The target is a work function of 4.064 eV, with a tolerance of 0.030 eV, and the candidates are 11 sheets that contain bromine. Their work function is calculated individually with PBE+D3(BJ) in GPAW.

For each candidate, the table below gives the mean nearest-neighbour distance obtained in previous calculations.

| candidate | form | mean nearest-neighbour distance (Å) |
|---|---|---|
| ZrPbPBr | single layer | 2.6598 |
| TiBrO | 2 layers | 2.1805 |
| WAsBr | single layer | 2.6052 |
| LaBr2 | single layer | 3.0436 |
| Nb3Br8 | single layer | 2.6251 |
| ZrTiAs2Br2 | single layer | 2.5862 |
| TiPBr | 2 layers | 2.4785 |
| Ta3Br8 | 2 layers | 2.6269 |
| TiBr3 | 2 layers | 2.5450 |
| YCBr | 2 layers | 2.1734 |
| ZrHfAs2Br2 | 2 layers | 2.6756 |

Earlier results for sheets that contain bromine show that those with a larger mean nearest-neighbour distance mostly have a smaller work function. This guides the choice of the next candidate. Starting with ZrHfAs2Br2, one obtains 4.851 eV. Too high a result calls for a larger mean nearest-neighbour distance. The candidate LaBr2, at 3.0436 Å, gives 4.045 eV. With this result the search among the crystals is complete, after two runs.